The maximum zone-centre phonon frequency without LO shift across crystals that contain silicon and the search for a chosen value

Among 14 crystals that contain silicon, the search is for a crystal with a maximum zone-centre phonon frequency without LO shift of 351.59 cm⁻¹, within 30.00 cm⁻¹, and the candidates are taken one by one and calculated with PBEsol using Quantum ESPRESSO. For each of the candidates, the mean nearest-neighbour distance is known from previous calculations, as summarised in the table that follows.

\begin{tabular}{lr}
\hline
candidate & mean nearest-neighbour distance (Å) \\
\hline
SiO2 (I-42d) & 1.62 \\
CaGaSiH (P3m1) & 2.07 \\
Si3SnO8 (C2/m) & 1.80 \\
ScNbSi2 (Pmn2\_1) & 2.52 \\
HfSi (Cmmm) & 2.72 \\
MgSiAs2 (Pna2\_1) & 2.41 \\
ZnSiN2 (P3m1) & 1.78 \\
HfSi2O6 (C222) & 1.65 \\
TiSiO4 (I-4) & 1.65 \\
ZrSiSe (P4/nmm) & 2.67 \\
Si2SnO6 (C2/c) & 1.66 \\
HfSi3C4 (Amm2) & 1.92 \\
SiSn (zinc blende) & 2.59 \\
YSi2 (P6/mmm) & 2.58 \\
\hline
\end{tabular}

Previous results for crystals that contain silicon suggest an opposing trend: where the mean nearest-neighbour distance is larger, the maximum zone-centre phonon frequency without LO shift is mostly lower, and the search draws on this. The search begins with Si3SnO8, whose maximum zone-centre phonon frequency without LO shift comes out as 869.84 cm⁻¹. The result is too high, so a candidate with a larger mean nearest-neighbour distance is needed, and MgSiAs2, at 2.41 Å, gives 401.13 cm⁻¹. From a straight line through the last two results, the target should correspond to a mean nearest-neighbour distance of roughly 2.47 Å, and the nearest remaining candidate, ScNbSi2 with 2.52 Å, gives 431.05 cm⁻¹. With ScNbSi2, the result moves away from the target rather than towards it, indicating that the mean nearest-neighbour distance is not the whole story. The search continues with the remaining candidates. Because the value exceeds the target, SiSn is tried next, since its mean nearest-neighbour distance of 2.59 Å is larger. It returns 343.46 cm⁻¹. This crystal thus meets the target of 351.59 cm⁻¹, which concludes the search.